The question: at which strain along [0001] under uniaxial stress does the uniaxial stress of ZnGeN2 (R3m) reach 5.171 GPa, within 0.600 GPa? We answer it with PET-OMAD-S+D3(BJ) calculations in UPET 0.3.1. Only -2, -1, +1 and +2 % can be used as settings.

The first run is at −2 %. It gives −5.755 GPa. We try −1 % next, because the value is too low and more stretching needs more tensile stress. The run gives −2.921 GPa.

Draw a straight line through the last two points. It hits the target near +1.9 %. The next run is at +2 % and gives 5.469 GPa. Close enough. The search stops after three runs.